Calculations with PBEsol in Quantum ESPRESSO 7.5 are used to find the pressure that brings the mean nearest-neighbour distance of W2Mo3 (R-3m) to 2.6599 Å, within 0.0010 Å. Calculations are available only at the following settings: 0, 2.5, 5 and 10 GPa.

The first run, at 0 GPa, gives 2.6875 Å. The result is too high, and because pressure usually brings the atoms closer together, the next setting is 5 GPa. It yields 2.6732 Å.

By a linear estimate, the target lies at about 9.7 GPa. The next run uses the nearest available setting, 10 GPa, and gives 2.6599 Å. With this value inside the tolerance, the search is complete after three runs.